## Strain along [100] under uniaxial stress required for a target band gap in MgZn2O3 (C2/m)

Calculations with PBEsol in VASP 6.6.1 determine the strain along [100] under uniaxial stress at which MgZn2O3 (C2/m) has a band gap of 1.641 eV, to within 0.008 eV. Runs are available only at -0.8, 0, +0.8 and +1.6 %.

First run, at 0 %: 1.703 eV. The value is too high, and one run does not show the direction. A second run at -0.8 % gives 1.741 eV. From a straight line through the two latest results, the target is expected near +1.31 %. At +1.6 %, the nearest setting available, the result is 1.624 eV. The results at 0 % and +1.6 % enclose the target, so +0.8 %, which lies between them, is tried next. Result: 1.664 eV. The search stops with no accepted setting. The results for +0.8 % and +1.6 %, which are neighbouring settings, enclose the target of 1.641 eV, but both miss the tolerance. +1.6 % gives the nearest value, 1.624 eV. A linear estimate places the target near +1.26 %.

All runs described above are listed below in the order performed.

\begin{tabular}{lr}
\hline
strain (\%) & band gap (eV) \\
\hline
0 & 1.703 \\
-0.8 & 1.741 \\
1.6 & 1.624 \\
0.8 & 1.664 \\
\hline
\end{tabular}